We want to find the pressure at which BN (Fmm2) has a maximum zone-centre phonon frequency without LO shift of 1399.12 cm⁻¹, allowing a tolerance of 0.90 cm⁻¹. The calculations use LDA in CP2K. The available settings for this search are 0, 1, 2, 3 and 4 GPa, so the answer has to be taken from these alone.

At 3 GPa, the starting point, the result is 1408.70 cm⁻¹.

This is too high, and a single run does not show which way to go. A second run at 1 GPa gives 1399.72 cm⁻¹. Since this matches the target of 1399.12 cm⁻¹ within the tolerance, no further runs are needed.